The aim is to find the share of P replaced by As that brings the lattice parameter c of AlIn4SbP4 (I-4) to 5.9976 Å, within 0.0090 Å. Each run is a PBEsol+D3 calculation in SIESTA. For reference, the available settings are 0, 25, 50, 75 and 100 %, and no others.

We begin at 25 %, which gives 5.9496 Å. With the value too low and only one point so far, we add a run at 75 %, which gives 6.0348 Å.

A linear estimate from the last two runs puts the target near 53 %. The closest setting that can be used is 50 %, and it gives 5.9925 Å. The value is now close enough to 5.9976 Å, and the search ends after three runs.